# Search among crystals of space group P6_3/mcm for a set volume per atom

Which of 10 crystals of space group P6_3/mcm has a volume per atom of 28.5 Å³, within 0.5 Å³? We calculate the volume per atom one candidate at a time with PBEsol in GPAW.

The known mean atomic mass of all candidates is listed in the following table.

```
candidate  mean atomic mass (u)
Y5Ge3                        83
Ti5Ge3                       57
Y5Pb3                       133
CuAu2Sn3                    136
Hf5GaSn3                    146
Ti3V2Si3                     41
Y5Sn3                       100
Ti5Si3                       40
Zr3Mo2Si3                    69
Ti5Sn3                       74
```

Candidates are chosen using a trend seen in earlier results for crystals of space group P6_3/mcm. Those with a higher mean atomic mass mostly show a larger volume per atom. The first candidate is Y5Sn3, and its volume per atom comes out as 27.5 Å³. This is too low, so the next candidate has a higher mean atomic mass: Y5Pb3, with 133 u. It gives 28.3 Å³. This crystal falls within the tolerance and is therefore the match. The search took two runs.